Here is the question. At which biaxial strain in the (001) plane does the net spin moment per atom of FeNi (P4/mmm) reach 1.60 μB, within 0.01 μB? We answer it with PBEsol calculations in CP2K. Nothing between the listed points is computed. The available settings are -2.4, -1.2, 0, +1.2 and +2.4 %.

The search begins at 0 %, which gives 1.62 μB. We are above the target. To learn which way to move, we run at −2.4 %. The result is 1.57 μB.

Use the last two points for a linear estimate. That gives about −1.0 %. The available setting nearest to it is −1.2 %, with 1.60 μB. This is close enough to 1.60 μB. We are done, after three runs.